Choosing the shear strain between [11-20] and [1-100] for a desired band gap in SiC (R3m)

Using AK13 as run in VASP, calculations are performed for SiC (R3m) at several values of the shear strain between [11-20] and [1-100] until its band gap lies within 0.01 eV of 2.65 eV. The crystal structures were not relaxed with the method used for the properties but, in a preceding step, with r2SCAN. Runs can be carried out only at 0, +0.75, +1.5 and +2.25 %, so the answer has to be found among these settings.

The search begins at 0 %, where the result is 2.77 eV. The search began at one of the two extreme settings, and the value obtained there was too high. This leaves only the settings on a single side as options, and +1.5 % was run next. It gave 2.65 eV. This is within the tolerance, and the search ends here after two runs.